### Searching crystals that contain platinum for a set longitudinal speed of sound

The task was to find, among 10 crystals that contain platinum, one whose longitudinal speed of sound was 4.1 km/s within 0.1 km/s. Candidates were calculated one at a time with SevenNet-l3i5 in SevenNet.

The known mean atomic mass of all candidates is given below.

```
candidate    structure  mean atomic mass (u)
CoNiPt2           P2/m                 126.9
Mn5CoPt2        I4/mmm                  90.5
PdPtSiGe            Pm                 100.6
PdPt3       Cu3Au type                 172.9
FeNi2Pt          P-6m2                  92.1
Al2Cu2Pt           R3m                  75.2
Fe9CoPt2          C2/m                  79.3
Ti2NiPtSi2      Pmn2_1                  67.6
Mn3CoNiPt         P4mm                  79.6
CoNiPt2          I-4m2                 126.9
```

Among crystals that contain platinum, earlier results had shown that the longitudinal speed of sound was mostly lower where the mean atomic mass was higher. We used this to pick candidates.

First, CoNiPt2 (P2/m) was calculated and gave 4.7 km/s. Since the result was too high, we chose PdPt3, with a higher mean atomic mass of 172.9 u. It gave 4.1 km/s. It met the target of 4.1 km/s, so no further crystals were examined.